Goal: one of 12 crystals that contain ruthenium with a density of 14.9 g/cm³, within 0.3 g/cm³. Candidates are calculated singly with PBE in VASP. I start from the known mean atomic mass of the candidates, listed here.

\begin{tabular}{lr}
\hline
candidate & mean atomic mass (u) \\
\hline
Cu5Ru2 (R-3m) & 74 \\
LaYRu6Sn4 (P6/mmm) & 109 \\
Hf2TiRuN4 (Pmmm) & 70 \\
Ti2NbRu4Mo (Pmmm) & 86 \\
TiNbRu2 (P4/mmm) & 86 \\
Rh3Ru (P6\_3/mmc) & 102 \\
NbCuRhRu (P4mm) & 90 \\
KGdRu2S6 (P4/mmm) & 59 \\
RhRu3 (R-3m) & 102 \\
IrRu3 (P-6m2) & 124 \\
MgRuN2 (R3m) & 38 \\
TiTaCoRu (P4mm) & 97 \\
\hline
\end{tabular}

Earlier results for crystals that contain ruthenium show that those with a higher mean atomic mass mostly have a higher density. I use this to choose the next candidate.

The first candidate is Ti2NbRu4Mo, with a density of 9.5 g/cm³. The result is below the target. Next is IrRu3, with a higher mean atomic mass of 124 u, which gives 14.8 g/cm³. This is the crystal I was looking for, so the search ends here.